**Searching over pressure for a target lattice parameter a in Cu (hcp)**

I looked for the pressure at which Cu (hcp) has a lattice parameter a of 2.5016 Å, allowing 0.0020 Å either way, and used PBEsol in GPAW for every run. The available settings are 0, 3, 6 and 9 GPa. No runs are possible between or beyond these values.

I started at 0 GPa, which gave 2.5306 Å. The current value is too high. Pressure usually shortens the lattice parameters, so I chose 6 GPa as the next setting. It gave 2.5023 Å. Since this lies within the tolerance, no further runs were needed. The search took two runs in total.